### Tuning the density of BAs (zinc blende) by varying the pressure

The task is to find the pressure at which BAs (zinc blende) has a density of 5.729 g/cm³, within 0.030 g/cm³. The calculations are carried out with PBEsol in GPAW. The runs are restricted to 0, 4, 8, 12 and 16 GPa, and no other settings can be used.

A first run at 0 GPa yields 5.232 g/cm³. At this stage the value is too low. We know that pressure raises the density, so we move to 4 GPa and obtain 5.374 g/cm³. Not far enough yet, so the next run goes further, to 8 GPa. The result is 5.505 g/cm³. A straight line through the last two runs reaches the target at about 14.8 GPa. The nearest available setting is 16 GPa, which gives 5.743 g/cm³. This result is close enough to the target, so no further runs are needed.

All of the runs mentioned in this section are set out in the table below, in order of when they were carried out.

```
pressure (GPa)	density (g/cm³)
0	5.232
4	5.374
8	5.505
16	5.743
```